Calculations with PBEsol, run in VASP, are used here to find the biaxial strain in the (001) plane that brings the strain normal to the plane of Sr3HfTi2O9 (Cmmm) to -1.00 % within 0.10 %. The calculations can only be run at a fixed set of settings: -2, -1, +1 and +2 %.

To begin with, a calculation at -2 % yields 1.10 %.
The result so far is too high, and physics points the way: a crystal that is stretched in a plane usually gets thinner across it. Moving accordingly to +1 % gives -0.50 %.
A linear estimate puts the target at about +1.9 %. With +2 % as the closest available setting, the calculation returns -0.98 %.
With that, the target of -1.00 % is met within the tolerance after three runs.